At which pressure does the density of Si2GeSnO8 (Imm2) come to 5.844 g/cm³, within 0.020 g/cm³? We answer this with TPSS calculations in VASP. Runs are available at 0, 5, 10 and 15 GPa and at no other setting.

The search begins at 10 GPa, which gives 5.733 g/cm³.

The value so far is too low. Since pressure raises the density, the search moves to 15 GPa, which gives 5.831 g/cm³. This falls inside the tolerance, and no further run is needed.